The electron affinity of films that contain zinc: a search for a target value

Calculations with PBE in SIESTA are used to identify which of 12 films that contain zinc reaches an electron affinity of 3.568 eV, within 0.050 eV, by taking the candidates one at a time. Earlier calculations give the band gap of each candidate, and these values are listed in the table below.

```
candidate,crystal structure,film,band gap (eV)
MgZn3CdGeO6(10-10),–,"10 Å, Ge at the surface",1.45
ZnSiP2(11-20),R3m,3.8 Å,1.48
Mg3ZnO4(010),C2/m,6.0 Å,1.54
MgZnHgS3(11-20),P3m1,6.0 Å,2.15
InGaZnO4(11-20),R3m,6.7 Å,1.59
ZnBeO2(110),I-42d,6.1 Å,2.78
MgZnO2(100),Ama2,14.8 Å,1.86
MgZn3O4(010),Cm,6.6 Å,1.96
ZnSe2(110),Pa-3,4.5 Å,1.06
BaZn2As2(101),I4/mmm,11.7 Å,0.56
MgZn4S5(11-20),R3m,7.8 Å,2.93
Mg3Zn2O5(110),I4/mmm,8.6 Å,2.26
```

Among films that contain zinc, a larger band gap has mostly gone together with a smaller electron affinity in earlier results, and the search uses this to decide which candidate to try.

1. We start with MgZn3CdGeO6(10-10), for which the calculation gives 4.026 eV.
2. Since the value lies above the target, we turn to a crystal with a larger band gap, namely MgZn3O4(010) with 1.96 eV, and obtain 3.911 eV.
3. Because the last value is too high, the next candidate should have a larger band gap. Mg3Zn2O5(110), at 2.26 eV, is chosen and yields 2.665 eV.
4. A linear estimate from the last two results places the target at a band gap of roughly 2.04 eV. Among those left, MgZnHgS3(11-20), with 2.15 eV, is nearest, and its result is 3.604 eV.

This crystal is therefore the one the search was looking for.